# HfSe2 (P2_1/c): mean nearest-neighbour distance controlled by share of Hf replaced by Ti

Question: at which share of Hf replaced by Ti does the mean nearest-neighbour distance of HfSe2 (P2_1/c) reach 2.58 Å, within 0.01 Å? Calculations with r2SCAN in the unnamed code answer it. The accessible settings are limited to 0, 25, 50, 75 and 100 %.

The first run, at 100 %, gives 2.51 Å. An extreme setting was tried first, and its value is too low. The search therefore moves to the remaining side, starting with 75 %, which yields 2.55 Å. Drawing a straight line through the last two results puts the target near 56 %. The run at 50 %, the nearest setting, gives 2.58 Å. That is within the tolerance. The search stops here, after three runs.